Using optB88-vdW in SIESTA 5.4.2, we will calculate the minimum direct gap of 12 crystals that contain phosphorus one by one until we find one at 1.68 eV, allowing a deviation of 0.07 eV. As a preparation step, all crystal structures were relaxed with PBE. We already know the mean atomic mass of all candidates. It is listed below.

| candidate | structure | mean atomic mass (u) |
|---|---|---|
| GaInP2 | P3m1 | 61.62 |
| Al2Ga3P5 | R3m | 41.80 |
| Sc2AsPO8 | I-4m2 | 26.98 |
| LuAgPF | R3m | 83.20 |
| Al2GaP3 | Cc | 36.10 |
| AlGaInP3 | Imm2 | 50.74 |
| Al3P3N8 | R-3m | 20.42 |
| AlGaInP3 | P3m1 | 50.74 |
| GaAlP2 | P3m1 | 39.66 |
| AlInP2 | P3m1 | 50.94 |
| Al5GaP6 | P31m | 32.54 |
| Al5Sb2P3 | R3m | 47.14 |

Since earlier results for crystals that contain phosphorus show that a higher mean atomic mass mostly comes with a smaller minimum direct gap, the mean atomic mass gives us a hint about where to look.

We begin with AlGaInP3 (P3m1). Its calculated minimum direct gap is 0.91 eV. That falls short, so the next candidate is Al2GaP3, with a lower mean atomic mass of 36.10 u. Its result is 2.02 eV. From the last two results, a linear estimate points to a mean atomic mass of roughly 40.58 u. We try GaAlP2, whose mean atomic mass of 39.66 u is nearest, and obtain 1.67 eV. That value is close enough to the target of 1.68 eV, and this crystal is the one the search was after. It took three runs.